# Candidate selection for a required minimum optical phonon frequency among crystals that contain magnesium

This memo sets out a search among 9 crystals that contain magnesium for a minimum optical phonon frequency of 99.97 cm⁻¹ within 3.00 cm⁻¹, calculating one candidate at a time with LDA in the unnamed code.

Values of volume per atom from earlier calculations are available for all candidates and are given here.

```json
[
  {"candidate": "MgSnN2 (R3m)", "volume per atom (Å³)": 13.7},
  {"candidate": "MgZnS2 (P-4m2)", "volume per atom (Å³)": 20.2},
  {"candidate": "MgZnO2 (P3m1)", "volume per atom (Å³)": 11.4},
  {"candidate": "MgZnTe2 (P-4m2)", "volume per atom (Å³)": 29.5},
  {"candidate": "MgZnO2 (P-4m2)", "volume per atom (Å³)": 11.4},
  {"candidate": "Mg4As2Se (P4/mmm)", "volume per atom (Å³)": 21.9},
  {"candidate": "Mg2C3 (Pnnm)", "volume per atom (Å³)": 12.1},
  {"candidate": "Mg3Al4 (C2/m)", "volume per atom (Å³)": 18.1},
  {"candidate": "MgZnSe2 (P-4m2)", "volume per atom (Å³)": 23.4}
]
```

Among crystals that contain magnesium, a larger volume per atom has generally gone with a lower minimum optical phonon frequency in earlier results, and the search is steered accordingly.

Starting with MgZnO2 (P3m1), the minimum optical phonon frequency comes out at 130.48 cm⁻¹.

Being too high, this points towards a larger volume per atom. The candidate MgSnN2, with a volume per atom of 13.7 Å³, gives 121.46 cm⁻¹.

The last two results, joined by a straight line, point to a volume per atom of about 19.2 Å³. MgZnS2, with 20.2 Å³, is the closest remaining candidate and gives 101.81 cm⁻¹.

This is the crystal sought, and the search ends after three runs.